The task is to find, among 12 crystals that contain silicon, one with a bulk modulus of 180.52 GPa, give or take 8.00 GPa. Candidates are calculated one by one with PET-OMAD-S in UPET.

Previous calculations supply the volume per atom of all the candidates, gathered in the table below.

```
candidate           volume per atom (Å³)
NiIr3Si8 (Pm-3m)                   14.64
W2SiC (P4/mmm)                     12.91
Ru3OsSi4 (Im-3m)                   12.40
Si2GeO6 (C2)                       13.10
Si7Sn3 (R3m)                       23.97
NbPtSi2 (Pmmm)                     14.28
ZrHfSiGe (Pm)                      17.55
LaNi2Si2 (I4/mmm)                  15.84
ZrSi5C6 (R3)                       11.19
NbWSiGe (Pmm2)                     15.73
Ni3Si (Cu3Au type)                 10.37
CaAlSiH (P3m1)                     16.73
```

For crystals that contain silicon, past results indicate that the volume per atom and the bulk modulus tend to move in opposite directions. A larger volume per atom therefore points to a lower bulk modulus, which informs the next choice.

The first candidate is NbPtSi2, with a bulk modulus of 199.60 GPa. Too high, so we turn to a larger volume per atom, choosing NiIr3Si8 (14.64 Å³), which gives 175.32 GPa. This crystal is the one the search set out to find.